This search covers 11 crystals of space group P2/c that contain oxygen. We seek a minimum direct gap of 3.31 eV within 0.06 eV. Each candidate is calculated in turn with r2SCAN in VASP 6.6.1. The crystal structures were relaxed with PBEsol beforehand.

The known mean atomic masses of the candidates are as follows.

```
candidate  mean atomic mass (u)
TaInO4                     60.0
YTaO4                      55.6
NbInO4                     45.3
ZrTiO4                     33.8
TaAlO4                     45.3
YNbO4                      41.0
MgWO4                      45.4
LaTaO4                     64.0
LuTaO4                     70.0
HfTiO4                     48.4
MgNb2O6                    34.0
```

In earlier results for crystals of space group P2/c that contain oxygen, a larger minimum direct gap mostly comes with a higher mean atomic mass. Candidates are chosen with this in mind.

First, YTaO4: the minimum direct gap is 4.90 eV. Since the value is too high, we try YNbO4. Its mean atomic mass of 41.0 u is lower. The result is 4.16 eV. This is too high, so a crystal with a lower mean atomic mass is next: ZrTiO4, with 33.8 u. It gives 3.29 eV. The result is close enough to 3.31 eV, so this is the crystal looked for.